Locating a target bulk modulus among crystals that contain aluminium

Which of 12 crystals that contain aluminium has a bulk modulus of 179 GPa, within 6 GPa? The bulk modulus is calculated with PBE in VASP for one candidate at a time.

Earlier calculations give the volume per atom of each candidate, as listed below.

```
candidate	structure	volume per atom (Å³)
GaAlAs2	R3m	23.666
Al2PN	P3m1	15.248
AlIn3N4	P3m1	14.681
Sc2Al2InN5	C2/m	10.652
AlFe	CsCl type	11.867
K2LiAlF6	Fm-3m	12.685
AlGaIn2Se6	P-6m2	25.457
TaAlB4	Pmmm	8.864
Al3Ni2Rh	P4/mmm	12.609
Al3GaH12	R-3m	11.906
Al5SbAs3P	Imm2	24.197
AlGaSe3	R32	21.710
```

Earlier results for crystals that contain aluminium show that those with a larger volume per atom mostly have a lower bulk modulus. This relation guides the choice among the candidates.

The calculation for the first candidate, Al5SbAs3P, yields 66 GPa.

The value falls short of the target, so the search moves to a smaller volume per atom, taking AlIn3N4 (14.681 Å³). Its result is 134 GPa.

To raise the value, a crystal with a smaller volume per atom is needed. Sc2Al2InN5, with 10.652 Å³, gives 199 GPa.

A straight line through the last two results suggests a volume per atom near 11.892 Å³. Al3GaH12, at 11.906 Å³, is the nearest remaining candidate and yields 33 GPa.

By a linear estimate, a volume per atom of about 10.803 Å³ should meet the target. Among the remaining crystals, AlFe lies nearest with 11.867 Å³. Its result is 177 GPa.

With this result the search is complete after five runs, and this crystal is the one sought.